Searching rhenium-doped crystals for a wanted substitution energy

To find which of 16 rhenium-doped crystals has a substitution energy of 2.74 eV within 0.10 eV, we run MACE-MPA-0 calculations in MACE, one candidate at a time. From earlier calculations, we have the following values of distance to the site's neighbours for the candidates.

| candidate | crystal structure | defect | mean distance to neighbours (Å) |
|---|---|---|---|
| W2MoSi6 | C222 | Re-doped, cell of 36 atoms | 2.624 |
| SiGe | zinc blende | Re-doped, cell of 54 atoms | 2.422 |
| Cu2ZnSnSe4 | I-42m | Re-doped, cell of 40 atoms | 2.410 |
| InP | zinc blende | Re-doped, cell of 32 atoms | 2.356 |
| Ni | fcc | Re-doped, cell of 27 atoms | 2.504 |
| CdAs2 | I4_122 | Re-doped, cell of 24 atoms | 2.464 |
| Fe2MoB4 | Immm | Re-doped, cell of 35 atoms | 2.370 |
| WMoSi3Ge | P4mm | Re-doped, cell of 24 atoms | 2.632 |
| HfW2 | cubic Laves | Re-doped, cell of 24 atoms | 2.689 |
| WSi2 | I4/mmm | Re-doped, cell of 27 atoms | 2.616 |
| Mn2Al | I4/mmm | Re-doped, cell of 27 atoms | 2.503 |
| WMoSi4 | P2 | Re-doped, cell of 36 atoms | 2.625 |
| Nb3Mo13 | Pm-3m | Re-doped, cell of 32 atoms | 2.744 |
| GaN | wurtzite | Re-doped, cell of 36 atoms | 2.031 |
| WSBr | F-43m | Re-doped, cell of 24 atoms | 2.370 |
| NbN | WC type | Re-doped, cell of 36 atoms | 2.224 |

Looking at earlier results for rhenium-doped crystals, a larger distance to the site's neighbours usually comes with a lower substitution energy. The search makes use of this.

The first candidate is Re-doped Cu2ZnSnSe4, with a substitution energy of 2.63 eV. Since the result is below the target, the next candidate should have a smaller distance to the site's neighbours. We pick Re-doped Fe2MoB4 (2.370 Å), which gives 1.36 eV. Against the rule of thumb, the result for Re-doped Fe2MoB4 moved away from the target, so the distance to the site's neighbours is clearly not all that counts. The search continues. With the result below the target, we try Re-doped NbN, whose distance to the site's neighbours of 2.224 Å is smaller. Its result is 2.71 eV. That settles it: this is the crystal the search set out to find.